Finding the strain along [100] under uniaxial stress that gives Zr2HfNi3 (Amm2) a chosen volume per atom

The strain along [100] under uniaxial stress is varied until the volume per atom of Zr2HfNi3 (Amm2) comes to 16.65 Å³, within 0.01 Å³. The runs use PBE in GPAW. Runs can only be done at 0, +1.2, +2.4 and +3.6 %.

Starting at 0 %, the calculation gives 16.60 Å³. The current result is too low, and stretching a crystal usually gives it more volume. The search therefore continues with +2.4 %, which gives 16.69 Å³. A linear estimate from the last two runs points to about +1.3 %. The closest setting on offer is +1.2 %. It gives 16.65 Å³. This result is close enough to the target, so no further run is needed.